### Reaching a chosen volume per atom in HfTiNb2C4 (C2/m) by adjusting biaxial strain in the (100) plane

At which biaxial strain in the (100) plane does the volume per atom of HfTiNb2C4 (C2/m) reach 11.245 Å³, within 0.020 Å³? To answer this, calculations with r2SCAN in VASP are run at several settings. Runs can be made at -1.5, -1, -0.5 and 0 %, but not at values in between or beyond these.

The first run, at 0 %, gives 11.281 Å³. The result up to this point is too high. It is known that stretching a crystal usually gives it more volume, so the setting has to be shifted accordingly, and with −0.5 % the calculation gives 11.202 Å³. The search ends without a suitable setting. The results for the neighbouring settings −0.5 % and 0 % lie on either side of the target of 11.245 Å³, but neither falls within the tolerance. The closer of the two is 0 %, with 11.281 Å³, and a straight line between the two results would reach the target at about −0.23 %.